The volume per atom of InTlBi2F8 (Cm) depends on the strain along [100] under uniaxial stress. We look for the strain along [100] under uniaxial stress that gives 22.36 Å³, within 0.01 Å³. For this we run PBE calculations in VASP 6.6.1. Only a fixed set of settings is available. These are -0.5, 0, +0.5 and +1 %.

We start at +1 %. The result is 22.44 Å³. So far the result is too high. Since stretching a crystal usually gives it more volume, we move to +0.5 %. The result is 22.40 Å³. Draw a straight line through the last two results. It meets the target near 0.00 %. The closest setting we can use is 0 %, which gives 22.35 Å³. The result agrees with 22.36 Å³ within the tolerance. The search ends after three runs.